Among 10 germanium-doped crystals, one with a maximum gap near the Fermi level of 4.215 eV, within 0.200 eV, was sought. Candidates were calculated one after another with r2SCAN, using VASP. The distance to the site's neighbours of each candidate, known from earlier calculations, was as follows.

| candidate | crystal structure | defect | mean distance to neighbours (Å) |
|---|---|---|---|
| In4AsP3 | I-42m | Ge-doped, cell of 32 atoms | 2.6134 |
| Al2Ga3As2P3 | Cm | Ge-doped, cell of 30 atoms | 2.4465 |
| In3AgP2Te2 | P-4m2 | Ge-doped, cell of 32 atoms | 2.5956 |
| Al2InN3 | Cmc2_1 | Ge-doped, cell of 24 atoms | 1.9070 |
| AlSb | zinc blende | Ge-doped, cell of 32 atoms | 2.4791 |
| In4SbP3 | P-43m | Ge-doped, cell of 32 atoms | 2.6193 |
| CaAs2O6 | P-31m | Ge-doped, cell of 27 atoms | 1.8924 |
| AlIn3P4 | P-43m | Ge-doped, cell of 32 atoms | 2.4533 |
| MgTe | wurtzite | Ge-doped, cell of 36 atoms | 2.7356 |
| CaTaAlO5 | C2/c | Ge-doped, cell of 32 atoms | 1.7605 |

Among germanium-doped crystals, a larger distance to the site's neighbours had mostly gone with a smaller maximum gap near the Fermi level in earlier results. The choice was guided by this.

The first candidate was Ge-doped Al2Ga3As2P3, whose maximum gap near the Fermi level came out as 1.468 eV. The result was too low, so a crystal with a smaller distance to the site's neighbours was taken next: Ge-doped CaTaAlO5, whose distance to the site's neighbours is 1.7605 Å. It gave 4.297 eV. The crystal therefore met the requirement, and the search stopped here.